We search 14 films with (0001) faces for a work function of 4.547 eV. The tolerance is 0.060 eV. Candidates are calculated one at a time with PBEsol in VASP. Earlier calculations give the mean nearest-neighbour distance of each candidate. The table lists these values.

```
candidate,crystal structure,film,mean nearest-neighbour distance (Å)
Pd(0001),hcp,4.6 Å,2.7197
Sb(0001),R-3m,11.0 Å,2.9223
Pb(0001),hcp,8.8 Å,3.4420
TlMo3Te3(0001),P6_3/m,11.4 Å,2.7856
LiSc(0001),–,"10 Å, Sc at the surface",3.0527
In3Ni2(0001),P-3m1,10.5 Å,2.6204
Ru(0001),hcp,17.0 Å,2.6001
NbVSi4(0001),–,"8 Å, Nb at the surface",2.4978
Y(0001),hcp,11.1 Å,3.4294
InGe2(0001),–,"8 Å, Ge at the surface",3.0153
Ir3W(0001),P6_3/mmc,4.4 Å,2.5608
Ni3Sn(0001),P6_3/mmc,4.2 Å,2.4700
Mg(0001),R-3m,13.0 Å,3.1658
LiFe6Ge4(0001),R-3m,12.7 Å,2.4314
```

Earlier results on films with (0001) faces help here. Where the mean nearest-neighbour distance is larger, the work function is mostly smaller. The next candidate is chosen on this basis.

First candidate: Pd(0001), with a work function of 5.352 eV. We are above the target. We pick a crystal with a larger mean nearest-neighbour distance. That is Mg(0001), with 3.1658 Å, and it gives 3.770 eV. Drawing a straight line through the last two results gives about 2.9467 Å for the mean nearest-neighbour distance. Of those left, Sb(0001) (2.9223 Å) is nearest: 4.396 eV. Linear estimate from the last two results: mean nearest-neighbour distance about 2.8636 Å. Closest remaining candidate TlMo3Te3(0001) (2.7856 Å) gives 4.575 eV. That crystal meets the target of 4.547 eV. The search ends after four runs.